# FeB4 (Pnnm): setting the lattice parameter a by share of B replaced by C

This brief seeks the share of B replaced by C that brings the lattice parameter a of FeB4 (Pnnm) to 4.475 Å within 0.007 Å, using PBEsol in VASP 6.6.1. Runs can be performed only at 0, 3.12, 6.25 and 12.5 %.

A first run at 12.5 % yields 4.606 Å. The first run used a setting at one end of the available range, and its value was too high. Only settings on one side therefore remain, and the next is 6.25 %, which gives 4.536 Å. Drawing a straight line through the last two results gives about 0.8 %, so the next run is at 0 %, the nearest setting. It gives 4.471 Å. This is within the tolerance, so the search ends.